Which of 14 crystals that contain selenium has a transverse speed of sound of 3.34 km/s, within 0.06 km/s? To find out, I calculated the transverse speed of sound with PBEsol in VASP for one candidate after another. The table below lists the volume per atom of each candidate, taken from earlier calculations.

| candidate | volume per atom (Å³) |
|---|---|
| Na2MgSe2 (Ibam) | 25.1 |
| Cd4SeS3 (Cm) | 25.6 |
| MgCdSe2 (P-6m2) | 25.8 |
| RbLuSe2 (R-3m) | 28.5 |
| Mg2SeS (P-4m2) | 24.3 |
| NaAl2AgSe4 (I-4) | 25.1 |
| Mg3HgSe4 (P-43m) | 26.8 |
| CuSeCN (P6_3mc) | 19.2 |
| BeCdSeS (Pmm2) | 20.5 |
| MgZn2Se2S (I-4m2) | 22.4 |
| Ru2SnSeS2 (Pc) | 17.4 |
| Li2Se (antifluorite) | 17.5 |
| Cd3HgSeS3 (P3m1) | 25.8 |
| Co2SbAsSe2 (P2_1) | 16.4 |

In my earlier results for crystals that contain selenium, those with a larger volume per atom mostly have a lower transverse speed of sound. I used this to guide the choice, but only within crystals that contain selenium.

The first candidate was NaAl2AgSe4. Its transverse speed of sound came out as 1.73 km/s. The value lies below the target, so I went on to Co2SbAsSe2, whose volume per atom is smaller (16.4 Å³). It gave 3.37 km/s. Since this result is within the tolerance, I stopped here. This is the crystal the search was for.